Which of 13 tin vacancies has a defect formation energy of 10.932 eV, within 0.400 eV? To find out, the defect formation energy is calculated with PBE in VASP, one candidate at a time. From earlier calculations, the outward shift of the neighbours of each candidate is already known:

| candidate | crystal structure | defect | mean outward shift of neighbours (Å) |
|---|---|---|---|
| Ti2SnC | P6_3/mmc | Sn vacancy, cell of 31 atoms | 0.0 |
| SnBiSbTe4 | – | Sn vacancy, sheet, cell of 27 atoms | -0.1 |
| HfSnO4 | Cmmm | Sn vacancy, +1.6% biaxial strain in the (100) plane, cell of 23 atoms | 0.2 |
| Sn4Pb2Se3S3 | Pm | Sn vacancy (site 1 of 4), cell of 23 atoms | 0.1 |
| Pt2SnTe6 | P-3m1 | Sn vacancy, cell of 35 atoms | -0.2 |
| HfSi2SnO8 | I-4m2 | Sn vacancy, cell of 47 atoms | 0.1 |
| Zn2HgSn3P6 | P-4m2 | Sn vacancy (site 2 of 2), cell of 23 atoms | -0.1 |
| ZrGeSn2O8 | I-4 | Sn vacancy (4-fold site), cell of 23 atoms | 0.1 |
| MgSnP2 | I-42d | Sn vacancy, cell of 31 atoms | 0.0 |
| Ni3Sn | P6_3/mmc | Sn vacancy, cell of 23 atoms | -0.1 |
| SiGeSn2 | P3m1 | Sn vacancy (next to 1 Ge and 3 Sn), cell of 35 atoms | -0.6 |
| Zn2GeSnO6 | R3 | Sn vacancy, cell of 39 atoms | 0.1 |
| KAu4Sn2 | I4/mcm | Sn vacancy, cell of 27 atoms | 0.0 |

The search is guided by earlier results for tin vacancies, in which a larger outward shift of the neighbours usually came with a higher defect formation energy.

For the Sn vacancy in MgSnP2, the first candidate, the result is 5.092 eV. That is too low, so the next candidate should have a larger outward shift of the neighbours: the Sn vacancy in HfSnO4, at 0.2 Å. It gives 11.076 eV. The value lies within the tolerance, which makes this crystal the answer to the search.